The target is a mean nearest-neighbour distance of 2.102 Å for BaCaTi2O6 (P4/mmm), within 0.001 Å. The setting to vary is biaxial strain in the (001) plane. Each run uses CHGNet 0.3.0+D3(BJ) in the chgnet package. The settings at which a calculation may be performed are restricted to -1.5, 0, +1.5 and +3 %.

The first run is at 0 %. It gives 2.110 Å. So far the result was too high. It is known that stretching a crystal usually moves its atoms apart. That pointed to −1.5 % as the next setting. The run gave 2.102 Å. The target is met within the tolerance. That ends the search after two runs.